### Finding the right pressure for a target mean nearest-neighbour distance in InCo4Bi (P-6m2)

My question here is simple: what pressure brings the mean nearest-neighbour distance of InCo4Bi (P-6m2) to 2.4805 Å, give or take 0.0020 Å? To find out, I ran PET-OMat-S calculations in UPET 0.3.1. I could only run the calculations at 0, 3, 6 and 12 GPa, so the answer has to come from those settings.

My first run, at 0 GPa, gives 2.4979 Å. So far the value was too high. It is well established that pressure usually brings the atoms closer together, so the next setting to try was 3 GPa, and it gave 2.4891 Å.

Fitting a straight line to the last two runs points to about 5.9 GPa. The nearest setting, 6 GPa, gives 2.4793 Å. That result lies within the tolerance, so three runs were all it took.